# A screen of crystals that contain nitrogen by Young's modulus

Out of 12 crystals that contain nitrogen, which one has a Young's modulus of 280.0 GPa (within 9.0 GPa)? To find out, we calculated the Young's modulus for the candidates one after the other, using PET-OMat-S in UPET 0.3.1. From earlier calculations we already know the formation energy for every candidate. These values are shown here:

```
candidate,structure,formation energy (eV/atom)
Hf2Ta3CN4,Cm,-1.2108
Al3Ga2As2N3,Cm,-0.5385
Hf3SiN4,Pm-3m,-1.2083
ZrHfMoN3,P-3m1,-1.2798
Ga5B2N7,R3m,-0.4222
ZrHfN2,P4/nmm,-1.8142
YScAl2N4,R3m,-1.3888
Sc4AlGa3N8,P3m1,-1.1766
Sc5AlN6,P31m,-1.7383
AlBAsN,R3m,-0.5756
Zr2TiN3,Immm,-1.7590
Hf2SiN4,Imma,-1.2325
```

For crystals that contain nitrogen, a higher formation energy usually goes along with a lower Young's modulus, based on earlier results. This helped us choose the next candidate.

For ZrHfN2, our first candidate, we get a Young's modulus of 336.3 GPa. The value is above the target, so we picked YScAl2N4, which has a higher formation energy (-1.3888 eV/atom). Its result is 308.7 GPa. This is too high, so next we tried a crystal with a higher formation energy: Hf2SiN4, whose formation energy is -1.2325 eV/atom. It gives 236.4 GPa. The linear estimate from the last two results is a formation energy of about -1.3268 eV/atom. We chose ZrHfMoN3, the nearest of those left at -1.2798 eV/atom, and got 247.5 GPa. In the end the search came up empty. To hit 280.0 GPa, we would need a crystal whose formation energy is between -1.3888 eV/atom and -1.2798 eV/atom, going by the trend in our results and the rule we followed. There is no untried candidate in that range, so we stopped after four runs. The closest value we saw was 308.7 GPa, for YScAl2N4.